**Tuning the mean nearest-neighbour distance of MgZn5O6 (P31m) by biaxial strain in the (10-10) plane**

This entry determines, by PBE calculations in GPAW, the biaxial strain in the (10-10) plane at which MgZn5O6 (P31m) attains a mean nearest-neighbour distance of 2.0070 Å within 0.0009 Å. The available settings are limited to -1, 0, +1 and +2 %. No other settings can be run.

Beginning with 0 %, I get 1.9950 Å. Because stretching a crystal usually moves its atoms apart, a value that is too low tells me which side to search. I choose +2 % and obtain 2.0074 Å.

With this value inside the tolerance, the search is complete after two runs. Exactly 2.0070 Å would, by interpolation between the runs, lie at about +1.94 %.